Aim of these runs: find the pressure at which the lattice parameter a of NaAgB2Se4 (I422) comes to 6.877 Å within 0.020 Å. Method: PBEsol, program: VASP 6.6.1. The settings available to me are 0, 2, 4 and 8 GPa, and no others.

Run 1, at 0 GPa, gives 7.207 Å. Pressure usually shortens the lattice parameters. With the current value too high, that points me to 2 GPa, and the run there gives 7.097 Å.

Closer, but not there yet. I go on to 8 GPa, which gives 6.868 Å. That is within the tolerance, so I stop here after three runs. Interpolated between the runs, the value would be exactly 6.877 Å at roughly 7.76 GPa.